Target density of SiC (P6_3mc) and the biaxial strain in the (0001) plane that yields it

The aim is to find the biaxial strain in the (0001) plane that brings the density of SiC (P6_3mc) to 3.11 g/cm³, within 0.01 g/cm³. We answer this with PBE in VASP 6.6.1. The available settings are limited to -1.2, 0, +1.2 and +2.4 %.

A first run at 0 % gives a value of 3.17 g/cm³. We know that stretching a crystal usually lowers its density. As the present value is too high, the search continues with +2.4 % and obtains 3.04 g/cm³. A linear estimate from the last two runs places the target near +1.1 %. We run the closest available setting, +1.2 %, and obtain 3.10 g/cm³. This lies within the tolerance of the target, and the search ends here.